### Searching among films that contain oxygen for a given electron affinity

Which of 12 films that contain oxygen reaches an electron affinity of 4.865 eV, within 0.100 eV? To answer this, the electron affinity is calculated with PBE in CP2K 2026.2, one candidate after another.

The band gap of each candidate, known from earlier calculations, is listed in the following table.

```
candidate         crystal structure                     film  band gap (eV)
Ca3Mo3Se4O8(001)                  –   8 Å, Se at the surface           0.75
TiO2(100)                    rutile                    9.3 Å           2.39
ZrHfO4(001)                    P2_1                   15.8 Å           2.96
LaLuO3(11-20)                     –   8 Å, La at the surface           2.76
GaBiO3(001)                    C2/m                   20.7 Å           1.78
Mg2Zn3O5(100)                  C2/m                    3.4 Å           0.82
LaCuO2(11-20)                  R-3m                    3.9 Å           2.50
TaVO5(010)                   P2_1/m                    5.6 Å           1.99
Y2Si2O7(110)                   C2/m                   16.1 Å           4.28
Mg5Zn2O7(110)                     –  10 Å, Zn at the surface           1.16
ZrO2(001)                    rutile                    4.8 Å           2.53
ZnO(11-20)                 wurtzite                    9.9 Å           1.26
```

Among films that contain oxygen, a larger band gap has mostly gone together with a smaller electron affinity in earlier results, which provides a guide for the search.

Starting with LaCuO2(11-20), the calculation gives an electron affinity of 1.895 eV.

The result lies below the target, so the next candidate should have a smaller band gap. This is Mg2Zn3O5(100), whose band gap is 0.82 eV, and it yields 4.182 eV.

Since this is too low, a crystal with a smaller band gap is taken next: Ca3Mo3Se4O8(001), with a band gap of 0.75 eV, which gives 4.876 eV.

With this result, the crystal in question is identified as the one that was sought, after three runs in total.